We look for a crystal with a maximum zone-centre phonon frequency without LO shift of 273.9 cm⁻¹ within 30.0 cm⁻¹ among 11 crystals of space group I-4m2. Each candidate gets its own SevenNet-0 calculation in SevenNet. Earlier calculations supply the volume per atom for all candidates. We list them in the table below.

| candidate | volume per atom (Å³) |
|---|---|
| GaIn4As2P3 | 26.438 |
| ZrNbSi2O8 | 11.125 |
| SiGeSn2O8 | 11.508 |
| LaTaSiGeO8 | 12.600 |
| MgCdSi | 22.596 |
| Li2PdPbO4 | 11.445 |
| La3Ge2N3O4 | 12.957 |
| HfVO4 | 12.832 |
| CsKNClO8 | 17.032 |
| Si2Ge3Sn | 24.097 |
| In3Sb2P | 32.967 |

We let earlier results guide the choice: for crystals of space group I-4m2, the maximum zone-centre phonon frequency without LO shift is mostly lower where the volume per atom is larger.

The search begins with Si2Ge3Sn and obtains 333.8 cm⁻¹. Since the value is too high, we choose GaIn4As2P3, with a larger volume per atom of 26.438 Å³, and obtain 304.8 cm⁻¹. We need a larger volume per atom and take In3Sb2P, with 32.967 Å³. It returns 260.6 cm⁻¹. That matches the target 273.9 cm⁻¹ within the tolerance, and the search stops at this crystal after three runs.